This page records a search among 11 crystals of space group C222 for a minimum direct gap of 5.34 eV (tolerance 0.10 eV). Calculations were done one by one with PBE in CP2K. Before these calculations, the structures had been relaxed with r2SCAN. Known mean atomic mass of the candidates:

```
candidate  mean atomic mass (u)
ZrHfTi2O8                 41.12
HfSi2O6                   36.74
Ge2SnO6                   40.00
ZrGe2O6                   36.94
TiSi2O6                   22.23
Si2CO6                    18.24
ZrHfGe2O8                 45.25
Si2GeO6                   24.98
ZrSi2O6                   27.04
Ti2GeO6                   29.37
GePb2O6                   64.78
```

The choice follows a trend seen earlier among crystals of space group C222, where a higher mean atomic mass mostly goes with a smaller minimum direct gap.

I began with Ge2SnO6 and got 2.68 eV.

To bring the value up I chose Si2CO6, with a lower mean atomic mass (18.24 u). It gives 6.90 eV.

From a linear estimate over the last two runs, the mean atomic mass should be about 26.28 u. The closest remaining candidate is ZrSi2O6 at 27.04 u, which gives 5.31 eV.

That is close enough to 5.34 eV, so the search ends with this crystal.